The question is at which strain along [001] under uniaxial stress the minimum optical phonon frequency of GeSnO4 (Cmmm) reaches 123.39 cm⁻¹, within 0.90 cm⁻¹. I answered it with PBEsol calculations in GPAW. For reference, the setup only allows runs at -3, -1.5, 0, +1.5 and +3 %.

First run: 0 %, giving 113.67 cm⁻¹. That falls short of the target. To find the direction, the second run is at +3 %, giving 122.77 cm⁻¹. That's within the tolerance, so the search is done.